For YGeSbS4 (I-4m2), we look for the pressure that gives a density of 4.30 g/cm³, to within 0.01 g/cm³. Each run is a PET-MAD-S 1.6 calculation in UPET. The choice is restricted to 0, 1, 2 and 3 GPa, since these are the only settings at which a run can be made.

Starting at 0 GPa, we find 4.17 g/cm³. So far the value is too low. Physics gives a clear hint here: pressure raises the density. Following that hint, we move to 1 GPa and obtain 4.24 g/cm³. By a straight-line estimate from the two latest runs, we need about 1.9 GPa. The closest setting is 2 GPa, which gives 4.30 g/cm³. The search is finished, since this value is close enough to 4.30 g/cm³. It took three runs.